Our question concerns Ag3Sn (Pmmn): for which strain along [001] under uniaxial stress is its volume per atom equal to 19.39 Å³, within a tolerance of 0.01 Å³? We answer it by calculation, using VASP with PBE. The available settings are limited to -1.6, -0.8, 0, +0.8 and +1.6 %, and the answer must be sought among these.

A first calculation is made at 0 %. The result is 19.42 Å³.
The current value is too high. From physics we expect the following: stretching a crystal usually gives it more volume. Following this, we continue with −0.8 % and obtain 19.39 Å³.
Since this value is close enough to the target of 19.39 Å³, the search is complete. It took two runs.